The target is a strain normal to the plane of -0.3 % for Ge6Te3Se2S (C2), within 0.1 %. The setting to vary is the biaxial strain in the (001) plane. Each run uses PBE in GPAW. We can run the calculation at -1, -0.5, +0.5 and +1 % only.

Start at -0.5 %. The result is 0.4 %.

The current value is too high. Physics tells us that a crystal that is stretched in a plane usually gets thinner across it. This points to +0.5 %, which gives -0.3 %.

That is close enough. The search took two runs.